The question addressed here is which strain along [001] under uniaxial stress gives ScGeBiTe4 (I-4m2) a density of 6.08 g/cm³, with a tolerance of 0.01 g/cm³. The answer is obtained from r2SCAN calculations in the unnamed plane-wave code. Calculations are available only at the following settings: 0, +1, +2 and +3 %.

An initial calculation at 0 % yields 6.24 g/cm³. At this stage the result is too high. It is known that stretching a crystal usually lowers its density. The search therefore moves to +1 %, where the calculated value is 6.19 g/cm³. From the last two points, a linear estimate puts the target at roughly +3.2 %. Using +3 %, the nearest available setting, the calculation gives 6.08 g/cm³. This is sufficiently close to 6.08 g/cm³, and the search concludes at this point.